Finding the biaxial strain in the (010) plane at which ScAlN2 (Cm) reaches a target effective hole mass

The effective hole mass of ScAlN2 (Cm) is to be brought to 2.84 mₑ, within 0.01 mₑ, by choosing the biaxial strain in the (010) plane. The calculations use VASP with SCAN. Relaxation of the crystal structures had been done with r2SCAN before the present calculations. Calculations can be done at -1.5, -1, -0.5 and 0 % and at no other setting.

At 0 %, the first run gives 2.90 mₑ. A value that is too high at the outermost setting leaves a single direction open. The search therefore continues with -0.5 % and obtains 2.84 mₑ. With this value the target of 2.84 mₑ is met, and no further run is needed.